A search among crystals of space group Pm-3m for a chosen transverse speed of sound

I searched 11 crystals of space group Pm-3m for a transverse speed of sound of 2.889 km/s, allowing 0.200 km/s. The calculations were made with PBEsol in Quantum ESPRESSO, one candidate after another. For all candidates the mean atomic mass was already available, as follows:

```
candidate	mean atomic mass (u)
Sc3AlN4	27.2
Sc3SnC	53.1
BaB6	28.9
YRh3B	81.7
Sr3PbO	97.2
Rb3KH4	37.4
CaB6	15.0
NbSe	85.9
CsRb3I4	112.1
SrB6	21.8
K3LiBr4	55.5
```

To choose the next candidate, I relied on earlier results for crystals of space group Pm-3m: those with a higher mean atomic mass mostly show a lower transverse speed of sound.

Starting with Sr3PbO, I obtained a transverse speed of sound of 2.499 km/s. The result being too low, the next candidate was NbSe, which has a lower mean atomic mass (85.9 u). It gave 2.753 km/s. That result identifies the crystal I was looking for, and no further candidates were examined.